Goal for Li2S (antifluorite): find the share of Li replaced by Na at which its lattice parameter a reaches 6.5249 Å, within 0.0300 Å. We calculate this with PBEsol in Quantum ESPRESSO. The available settings are limited to 0, 25, 50, 87.5 and 100 %, and the answer must be sought among these.

The first run, at 0 %, gives 5.6549 Å. First run was at the edge of the available settings, and the value fell short. That leaves only settings on one side to try. Running 25 % next: 5.9431 Å. Drawing a straight line through the last two points puts the target near 75 %. So next is 87.5 %: 6.4223 Å. Right direction, not far enough yet. Next is 100 %: 6.5094 Å. That is within the tolerance, so the search stops here after four runs.